Search over biaxial strain in the (001) plane for a wanted minimum direct gap of KLaSiS4 (P2_1/m)

The question was at which biaxial strain in the (001) plane the minimum direct gap of KLaSiS4 (P2_1/m) reaches 3.72 eV, within 0.02 eV. It was answered by calculations with HSE06@PBE in GPAW. The crystal structures had been relaxed with r2SCAN before these calculations were made. The settings at which runs are possible are limited to -1.2, 0, +1.2 and +2.4 %.

The search was started at 0 %, where 3.85 eV was obtained. Too high a value was obtained, and one run does not show which way to go. A second run at +2.4 % gave 4.09 eV. The last two runs, joined by a straight line, reach the target at about −1.3 %. The run at −1.2 %, the nearest available setting, gave 3.73 eV. The tolerance is met by this value, so the search was concluded.